Target: a lattice parameter c of 7.7912 Å for CdPbS2 (P3m1), tolerance 0.0050 Å. Variable: pressure. Calculations: PET-OMat-S in UPET 0.3.1. Calculations can be carried out for 0, 1, 2, 3 and 4 GPa only, and at no other setting.

A first calculation at 4 GPa returns 7.7303 Å. Status: too low. Because pressure usually shortens the lattice parameters, the search moves to 2 GPa, which yields 7.7618 Å. Drawing a straight line through the last two points puts the target near 0.1 GPa. The run at 0 GPa, the closest available setting, gives 7.8389 Å. A straight line through the last two runs reaches the target at about 1.2 GPa. The nearest available setting is 1 GPa, which gives 7.7927 Å. The result meets the target of 7.7912 Å within tolerance. The search ends after four runs.